I ask at which biaxial strain in the (10-10) plane the volume per atom of WN (wurtzite) reaches 11.85 Å³, within 0.02 Å³, and answer this with PET-OMat-S calculations in UPET 0.3.1. Only the settings -2.4, -1.2, 0, +1.2 and +2.4 % could be computed, so the answer has to be chosen from among them.

I start at 0 % and obtain 11.96 Å³.

At this point my result was too high. It is known that stretching a crystal usually gives it more volume, so the next setting I chose was -2.4 %, and it yielded 11.78 Å³.

A linear estimate from the last two points gives about -1.5 %. I therefore run at -1.2 %, the nearest available setting, and get 11.84 Å³.

This matches the target of 11.85 Å³ within the tolerance, so I stopped the search after three runs.